Using PBE in Quantum ESPRESSO, I calculate the volume per atom of one candidate at a time, looking among 12 crystals that contain copper for a value of 18.6 Å³ within 0.4 Å³.

Each candidate's mean atomic mass is known in advance. The table gives it.

\begin{tabular}{lr}
\hline
candidate & mean atomic mass (u) \\
\hline
Hf2Cu (cubic Laves) & 140 \\
CsRbHf2Cu2N4 (I-42m) & 76 \\
MgCu3 (Cmmm) & 54 \\
Ni2CuPt (P-6m2) & 94 \\
CuAgCl2 (P4/mmm) & 61 \\
CuInS2 (P3m1) & 61 \\
LiCuCl2 (P4/mmm) & 35 \\
InCuAgPd (P3m1) & 98 \\
LaYCuO4 (Aem2) & 51 \\
Cu2HgSiTe4 (I-42m) & 108 \\
LiCuH2 (R-3m) & 18 \\
CuAuSn (I4/mmm) & 126 \\
\hline
\end{tabular}

Among crystals that contain copper, a higher mean atomic mass has mostly gone with a larger volume per atom in earlier results. This guides which candidate I try next.

1. The first candidate is LiCuH2, and its volume per atom comes out as 9.0 Å³.
2. The result is below the target. Next is Ni2CuPt, whose mean atomic mass is higher at 94 u. It gives 12.7 Å³.
3. Since the value falls short, I move to a higher mean atomic mass and choose CuAuSn (126 u). The result is 18.7 Å³.

It matches the target of 18.6 Å³, and I stop after three runs.